# Searching among crystals of space group P-4m2 for a given volume per atom

We search 12 crystals of space group P-4m2 for a volume per atom of 10.94 Å³, allowing a deviation of 0.80 Å³. The calculations, one candidate at a time, use PET-OMat-S in UPET.

The following table shows the known mean atomic mass of all candidates.

```
candidate     mean atomic mass (u)
FeCoN2                        35.7
Hf2TiGeO8                     50.5
Ga2PN                         46.1
VMnFe2Co2Si2                  49.0
Nb5CrGa2                      82.0
B2BiAs                        76.4
CdSnN2                        64.8
HgSnS2                        95.9
TiTaAl3Co3                    60.8
ZnBeS2                        34.6
Cs3KTa2Cl12                   68.1
GaSbP2                        63.4
```

For crystals of space group P-4m2, earlier results suggest that a higher mean atomic mass mostly goes with a larger volume per atom. This trend helps us decide which candidate to try next.

We begin the search with B2BiAs, obtaining a volume per atom of 17.30 Å³. Since we are above the target, the next candidate should have a lower mean atomic mass. We choose TiTaAl3Co3, whose mean atomic mass is 60.8 u, and get 13.70 Å³. From the last two results, a linear estimate gives a mean atomic mass of roughly 48.8 u. Among the candidates left, VMnFe2Co2Si2 is nearest with 49.0 u. The result is 11.12 Å³. At 11.12 Å³, the result for VMnFe2Co2Si2 meets the target of 10.94 Å³, and the search is complete after three runs.